Calculations with PBEsol in VASP were used to determine the thickness of a film with (110) faces at which MgCdSe2 (I-42d) attains a band gap of 2.06 eV, within 0.01 eV. Within this study, runs can be made at 4.2, 6.4, 8.5 and 10.6 Å and at no other setting.

Starting from 4.2 Å, we obtain 2.44 eV. 6.4 Å was tried next, because the first run, made at the end of the range of settings, gave a value that was too high and left candidates on one side only. It gave 2.06 eV. The result agrees with the target of 2.06 eV within the tolerance, so the search stopped here.